Among 9 films with (11-20) faces that contain sulfur, the one with an ionisation energy of 6.285 eV, within 0.060 eV, is sought. Candidates are calculated one after another with WC, using GPAW 26.7.0. The structures used here had been relaxed previously with a separate method, PBE.

Earlier calculations give the following values of band gap for the candidates.

```
candidate         crystal structure    film  band gap (eV)
Cd2SeS(11-20)                   R3m   6.4 Å           1.54
Zn2SeS(11-20)                   R3m   5.9 Å           2.16
In2CS(11-20)                    R3m  11.5 Å           0.29
KBiS2(11-20)                   R-3m   4.2 Å           2.25
SnPb2SeS2(11-20)               P3m1   8.5 Å           1.01
Cd2HgSeS2(11-20)               P3m1   4.3 Å           1.68
Pb2TeS(11-20)                  R-3m   8.9 Å           1.17
GaAuTeS(11-20)                  R3m   8.5 Å           1.11
ZnS(11-20)                 wurtzite   7.7 Å           2.59
```

Earlier results for films with (11-20) faces that contain sulfur show that a larger band gap mostly goes with a higher ionisation energy. This tendency guided the choice of candidates.

For the first candidate, Cd2SeS(11-20), the ionisation energy comes out as 5.794 eV. The value falls short of the target. The next candidate therefore has a larger band gap: Zn2SeS(11-20), at 2.16 eV, which gives 5.915 eV. To raise the result, a candidate with a larger band gap is selected: ZnS(11-20) (2.59 eV), giving 6.306 eV. As the result lies within the tolerance, the search ended with this crystal.